For HfPtSe4 (P-3m1) I wanted the biaxial strain in the (0001) plane at which the density reaches 8.22 g/cm³, within 0.01 g/cm³. I searched for it with rev-vdW-DF2 calculations in VASP 6.6.1. Runs can be done at -2.25, -1.5, -0.75 and 0 % and at no other setting.

I began with a run at -0.75 % and got 8.29 g/cm³.

At this point the result was too high. It is known that stretching a crystal usually lowers its density, and that told me which side to search on. The next setting was 0 %, with a result of 8.22 g/cm³.

Since this lies within the tolerance, no further runs were needed. The search took two runs in total.